Which biaxial strain in the (001) plane gives RuSi (P2_13) a strain normal to the plane of 0.8 %, to within 0.2 %? r2SCAN runs in the unnamed plane-wave code settle this. Only the settings -1.5, -0.75, +0.75 and +1.5 % are available for runs.

Starting at -1.5 %, the result is 1.7 %. The result so far is too high. As a crystal that is stretched in a plane usually gets thinner across it, the search moves to -0.75 %, which yields 0.8 %. This lies within the tolerance of the target, so no further run is needed. Total: two runs.